## Which pressure gives the lattice parameter a we want for InAlSb2 (P-4m2)

This search looks for the pressure at which the lattice parameter a of InAlSb2 (P-4m2) hits 4.2916 Å to within 0.0100 Å, using LDA as implemented in GPAW. Only 0, 2, 4 and 8 GPa are available as settings for a run.

Starting point: 0 GPa, which gives 4.4274 Å. The value so far is too high. Since pressure usually shortens the lattice parameters, the next setting to try is 2 GPa, which gives 4.3774 Å. The linear estimate from the two latest results is about 5.4 GPa. At 4 GPa, the nearest available setting, the result is 4.3343 Å. Since the last step fell short, the next setting is 8 GPa, beyond it. It yields 4.2660 Å. The search ends without a match. The target of 4.2916 Å lies between the results for 4 GPa and 8 GPa, which are neighbouring settings, but neither result is within the tolerance. The closer one is 8 GPa, with 4.2660 Å. A straight line between the two results reaches the target at about 6.5 GPa.